My aim in this section is to find the biaxial strain in its plane at which Zn2In2S5 (single layer) attains a mean nearest-neighbour distance of 2.4362 Å, to within 0.0010 Å. The calculations were done with PBE, using GPAW. Calculations are available only at the following settings: 0, +1, +2 and +3 %.

I started the search at 0 %, where the value comes out as 2.4132 Å. The value so far is too low. Since stretching a crystal usually moves its atoms apart, I move to +2 %, which gives 2.4287 Å. A linear estimate from the last two results places the target near +3.0 %. I therefore ran at +3 %, the closest setting available, which gives 2.4358 Å. This lies within the tolerance of the target, so I end the search here, after three runs.